The aim is to find the biaxial strain in the (10-10) plane at which Zn2GeSnO6 (R3) has a volume per atom of 10.52 Å³, within 0.01 Å³. Each run is a MACE-MPA-0+D3(BJ) calculation in MACE. Only the settings -0.75, 0, +0.75 and +1.5 % are available for runs.

The first run, at 0 %, gives 10.62 Å³. Value too high. The correction follows from the fact that stretching a crystal usually gives it more volume, so -0.75 % is run next and gives 10.52 Å³. This is within the tolerance, and the search ends after two runs.